Candidates: 11 crystals of space group C2 that contain selenium. The Young's modulus of each is calculated in turn with SevenNet-0 in SevenNet until one reaches 28.49 GPa within 0.50 GPa. Candidate formation energies from earlier calculations are tabulated below.

```
candidate       formation energy (eV/atom)
In2Ag2Se3S                           -0.43
ZnCd6Hg3Te8Se2                       -0.42
MgGa2Te2Se2                          -0.66
Li2Ga2SeS3                           -1.00
Al2GaAg3Se6                          -0.55
Ga2CuAgTe2Se2                        -0.37
Li2Ga2Se3S                           -0.94
Li2Ga2TeSe3                          -0.84
AlGa2Ag3Se6                          -0.50
Zn3Cd6HgTe8Se2                       -0.48
TiHg4GeSe8                           -0.39
```

Earlier results for crystals of space group C2 that contain selenium show that a higher formation energy mostly goes with a lower Young's modulus. This guides the choice among crystals of space group C2 that contain selenium.

First run: Li2Ga2SeS3, giving 46.40 GPa. To bring the value down, a crystal with a higher formation energy is taken: TiHg4GeSe8, at -0.39 eV/atom. Its result is 23.76 GPa. From a straight line through the two latest results, the target corresponds to a formation energy of about -0.52 eV/atom. The next candidate is AlGa2Ag3Se6, at -0.50 eV/atom, with a result of 36.62 GPa. By a linear estimate from the last two results, the target lies at a formation energy near -0.43 eV/atom. In2Ag2Se3S, at -0.43 eV/atom, is the closest remaining candidate and gives 30.85 GPa. A straight line through the last two results places the target at a formation energy of about -0.40 eV/atom. Of the remaining candidates, ZnCd6Hg3Te8Se2 is nearest, at -0.42 eV/atom, and gives 28.27 GPa. This is the crystal sought, and the search ends.